The density of Zr3Al (Cu3Au type) depends on the pressure. Runs with PBEsol in the unnamed plane-wave code are used to find where it comes to 6.56 g/cm³, within 0.02 g/cm³. Runs can only be done at 0, 2, 4, 6 and 8 GPa. Nothing in between is available.

The search begins at 0 GPa, with a result of 6.15 g/cm³. We know that pressure raises the density. With the value so far too low, the next setting to try is 2 GPa. It gives 6.27 g/cm³. The linear estimate from the last two runs puts the target near 6.8 GPa. We run at 6 GPa, the closest setting, and obtain 6.48 g/cm³. A straight line through the two latest runs crosses the target at about 7.5 GPa. The run at 8 GPa, nearest to this, gives 6.57 g/cm³. This lies within the tolerance, and the search ends.